### Which value of the biaxial strain in the (0001) plane gives SiO2 (P3_121) the required density

The task: find the biaxial strain in the (0001) plane at which SiO2 (P3_121) has a density of 2.81 g/cm³, give or take 0.01 g/cm³. Each trial is a non-SCC DFTB calculation run in DFTB+ 25.1. For this exercise, a calculation can be done at -3, -2, -1 and 0 %, but not in between or beyond these values.

Run one is at 0 % and yields 2.70 g/cm³. The current value is too low, and stretching a crystal usually lowers its density. Both together point to −1 % as the next setting. Running it gives 2.76 g/cm³. A straight line through the last two runs reaches the target at about −1.8 %. The nearest available setting is −2 %, and it gives 2.81 g/cm³. That is within the tolerance of the target, so no further runs are needed.

Here is the complete list of runs, in the order in which they were done.

```
strain (%)  density (g/cm³)
0                      2.70
−1                     2.76
−2                     2.81
```